The Debye temperature of crystals that contain nitrogen: a screening for a specified value

This search aims to identify, among 13 crystals that contain nitrogen, one whose Debye temperature equals 728.4 K within 10.0 K. The Debye temperature of each candidate is computed individually with LDA in the unnamed plane-wave code. The following table gives, for each candidate, the volume per atom taken from earlier calculations.

| candidate | volume per atom (Å³) |
|---|---|
| Y2ScInN4 (R-3m) | 12.74 |
| W3Mo5N8 (Pmm2) | 9.71 |
| TiN (rock salt) | 9.07 |
| Ta2WN3 (R32) | 10.23 |
| Ta2VN3 (R32) | 9.75 |
| SiGe3N4O2 (P1) | 13.04 |
| HfTi3N4 (Pm-3m) | 9.69 |
| TaN (P-62m) | 11.00 |
| HfN (rock salt) | 11.15 |
| TiInN2 (P4/mmm) | 10.81 |
| TaN (NiAs type) | 10.40 |
| Hf4CN2 (I4/mmm) | 13.00 |
| Nb2MoN3 (Cmcm) | 10.06 |

Earlier results for crystals that contain nitrogen show that those with a larger volume per atom mostly have a lower Debye temperature. This guides the choice of candidates. Beginning with Hf4CN2, the calculation yields a Debye temperature of 432.6 K. This is below the target, so a crystal with a smaller volume per atom is taken next. The choice is Nb2MoN3, whose volume per atom is 10.06 Å³, and it gives 732.8 K. The crystal thus meets the target of 728.4 K, and the search concludes.